# Search among crystals of space group P4/mmm for a target effective electron mass

r2SCAN calculations in VASP are run one candidate at a time to find which of 15 crystals of space group P4/mmm has an effective electron mass of 0.42 mₑ, within 0.02 mₑ. Values of the band gap from earlier calculations are collected below for all candidates.

| candidate | band gap (eV) |
|---|---|
| SrMgS2 | 2.2 |
| Ca2ZrHfO6 | 4.0 |
| RbLiH2 | 2.4 |
| BaMgSn2O6 | 2.1 |
| SrCa2SbN | 0.6 |
| LiHf2AlO6 | 0.4 |
| Ba3Ti2SnO9 | 2.2 |
| HfGeSO2 | 0.8 |
| SrCa2AsBr3 | 1.7 |
| Ca2TaAlO6 | 2.0 |
| KLaZr2O6 | 3.6 |
| Li5GaTeN2 | 0.9 |
| KHf2BiO6 | 2.7 |
| Mg3ZnSe4 | 0.8 |
| Zr3HfO8 | 3.9 |

For crystals of space group P4/mmm, earlier results indicate that the effective electron mass is mostly larger where the band gap is larger, which informs the choice of candidate.

1. The search begins with KHf2BiO6, which gives 0.47 mₑ.
2. Too high. Next comes RbLiH2, whose band gap is smaller at 2.4 eV, and it gives 0.60 mₑ.
3. With RbLiH2, the result moved away from the target, against expectation from band gap. Other factors play a part, and the search goes on. Since the result is too high, SrCa2AsBr3 is chosen for its smaller band gap (1.7 eV). It gives 0.42 mₑ.

The search is complete, since this crystal's result is within the tolerance.